I searched for the biaxial strain in the (0001) plane at which the mean nearest-neighbour distance of CaMg2N2 (P-3m1) is 2.169 Å, give or take 0.002 Å, using PBEsol in ABINIT 10.8.3. Keep in mind that the calculations can only be done at -2.4, -1.6, -0.8 and 0 %.

The run at -1.6 % came first, with 2.182 Å. With the current value too high, and given that stretching a crystal usually moves its atoms apart, the sensible next step was -2.4 %. It produced 2.168 Å. That was close enough, so the search ended after two runs. For exactly 2.169 Å, interpolating between the runs suggests roughly -2.343 %.